On the biaxial strain in the (001) plane required for a prescribed in-plane stress of BaSrTi2O6 (P4/mmm)

The target is an in-plane stress of −8.466 GPa for BaSrTi2O6 (P4/mmm), within 0.800 GPa. The corresponding biaxial strain in the (001) plane is located by a sequence of PBEsol calculations in the unnamed code. Calculations can be carried out only at -2, -1, +1 and +2 %.

At +2 %, the first calculation yields 6.724 GPa. The current value is too high. It is known that more stretching needs more tensile stress. The search therefore moves to −1 %, which yields −3.939 GPa.

The straight line through the two most recent results meets the target at roughly −2.3 %. At −2 %, the nearest setting that can be used, the calculation gives −8.330 GPa. Since this is within the tolerance, the search terminates here, having required three runs.